Using PET-OMat-S in UPET 0.3.1, we calculate the elastic constant C33 of 16 crystals that contain tantalum one by one until one reaches 505.1 GPa, within 20.0 GPa. For each candidate, the volume per atom is already known from previous calculations:

| candidate | structure | volume per atom (Å³) |
|---|---|---|
| TaRu | P4/mmm | 16.0 |
| TaNiSi4 | R-3m | 15.0 |
| Ta2Nb2CrWN6 | P-6 | 11.1 |
| HfTaAl3C4 | P-6m2 | 11.6 |
| Ta4AlGeC2 | P-6m2 | 14.4 |
| HfTaNb2C4 | R3m | 11.6 |
| Zr3TaN4 | R-3m | 11.8 |
| Ta2VC3 | P-3m1 | 10.5 |
| Ta4CrC5 | R-3m | 10.8 |
| TaSi5SnC5 | P3 | 12.4 |
| Ta2Nb2CN2 | I-4m2 | 12.3 |
| Ti2Ta2NiRu5 | P4mm | 14.8 |
| TaMo2 | CdI2 type | 16.5 |
| TaWMo2CN3 | P3m1 | 10.5 |
| Ti2Ta2Al5Ni | P4mm | 15.6 |
| TaWMo2N4 | P3m1 | 10.4 |

Earlier data on crystals that contain tantalum show a tendency that helps here. Those with a larger volume per atom mostly have a lower elastic constant C33, and the next candidate is chosen accordingly.

1. For Zr3TaN4, the first candidate, the calculated elastic constant C33 is 372.4 GPa.
2. The result falls short, and the next choice is Ta2VC3, whose volume per atom of 10.5 Å³ is smaller. It yields 508.9 GPa.

The search ends with this crystal, after two runs.